Goal: find the biaxial strain in the (001) plane at which the in-plane stress of HfO2 (Pnma) reaches −12.0 GPa, within 1.0 GPa. We run PET-MAD-S 1.6 calculations in UPET. We can run the calculations only at -2.4, -1.2, +1.2 and +2.4 %.

First run at +1.2 %: 5.1 GPa.

So far the value is too high, and more stretching needs more tensile stress. This points to −2.4 % as the next setting. It gives −11.8 GPa. The value is close enough to −12.0 GPa, so the search closes after two runs.